At which pressure does the lattice parameter c of Ca3HfTiO7 (I4mm) come to 19.29 Å, within 0.03 Å? We answer this with r2SCAN runs in VASP. The only settings we can calculate are 0, 4, 8, 12 and 16 GPa.

At 0 GPa the calculation returns 19.76 Å. So far the value is too high, and pressure usually shortens the lattice parameters. This points to 8 GPa as the next setting. It gives 19.44 Å. Drawing a straight line through the last two points puts the target near 11.8 GPa. At 12 GPa, the nearest option, we obtain 19.30 Å. That is within the tolerance. The search takes three runs in total.

All runs so far appear here in order:

\begin{tabular}{lr}
\hline
pressure (GPa) & c (Å) \\
\hline
0 & 19.76 \\
8 & 19.44 \\
12 & 19.30 \\
\hline
\end{tabular}